Using CP2K with PBE, we change the pressure for MgGa2O4 (spinel) until its minimum direct gap lies within 0.01 eV of 3.17 eV. The available settings are 0, 1.5, 3 and 6 GPa, and no others.

We start at 0 GPa and obtain 2.90 eV. With the starting setting at one end of the range giving too low a value, all remaining candidates lie on one side. Running 3 GPa gives 3.04 eV. From a straight line through the last two points, the target lies at about 5.8 GPa. At 6 GPa, the nearest available setting, the run gives 3.17 eV. The result is close enough to 3.17 eV, and the search ends here.